This section asks which biaxial strain in the (100) plane gives Ga2In2Te3Se (Fmm2) a volume per atom of 29.08 Å³, within 0.10 Å³. Each run is a MACE-MPA-0 calculation in MACE. The choice is restricted to the settings -3, -1.5, 0, +1.5 and +3 %, since runs are possible at these values only.

The first run, at 0 %, gives 30.46 Å³. It is well established that stretching a crystal usually gives it more volume. With the current value too high, the sensible next choice is -3 %, and it yields 29.13 Å³. The result falls within the tolerance, which completes the search in two runs.